Films that contain oxygen: looking for a given electron affinity

Using r2SCAN in VASP, we calculate the electron affinity of candidates from a set of 12 films that contain oxygen, one at a time, until one lies within 0.100 eV of 3.491 eV.

For each candidate, the band gap is known from previous calculations:

| candidate | crystal structure | film | band gap (eV) |
|---|---|---|---|
| ZrHf3O8(100) | Cmmm | 6.8 Å | 4.527 |
| KSbO3(10-11) | R-3 | 13.6 Å | 3.165 |
| Li2SO4(001) | P2_1/c | 7.9 Å | 6.594 |
| BeO(001) | P4_2/mnm | 10.8 Å | 6.216 |
| GaAgO2(11-20) | R-3m | 6.0 Å | 1.212 |
| Cs2O(11-20) | R-3m | 12.4 Å | 1.084 |
| ScTaO4(010) | P-1 | 5.1 Å | 3.103 |
| SrHfO3(001) | Pnma | 8.6 Å | 4.048 |
| MgZnO2(010) | Cm | 4.9 Å | 2.612 |
| TiO2(001) | rutile | 4.4 Å | 1.740 |
| Cu2O(111) | Pn-3m | 7.3 Å | 0.751 |
| ZnO(10-10) | wurtzite | 8.4 Å | 1.376 |

The choice is guided by what earlier results show for films that contain oxygen: where the band gap is larger, the electron affinity is mostly smaller. The search begins with Li2SO4(001). Its electron affinity is 0.676 eV. We are below the target. The next crystal, MgZnO2(010), has a smaller band gap (2.612 eV) and gives 3.152 eV. A straight line through the last two results puts the target at a band gap of about 2.067 eV. Among the remaining candidates, TiO2(001) comes nearest (1.740 eV), and it gives 3.903 eV. The search stops here with no hit. Judging from the results and the selection rule, the band gap of the wanted crystal should lie between 1.740 eV and 2.612 eV, and no candidate left on the list has a band gap in that window. For reference, the nearest value came from MgZnO2(010): 3.152 eV.